Finding the pressure that gives AlIn2AsP2 (P3m1) a target lattice parameter a

Using VASP with PBE, we search for the pressure at which AlIn2AsP2 (P3m1) has a lattice parameter a of 4.1396 Å, to within 0.0020 Å. Runs can be done at 0, 0.5, 1 and 2 GPa, but not at any setting in between or beyond.

Our starting point is 0 GPa, which gives 4.1615 Å. Physics helps here: pressure usually shortens the lattice parameters. As the current value is too high, we move to 0.5 GPa. The result is 4.1504 Å. A straight line through the last two runs reaches the target at about 0.99 GPa. The nearest available setting is 1 GPa, which gives 4.1398 Å. This result is close enough, so no further runs are needed.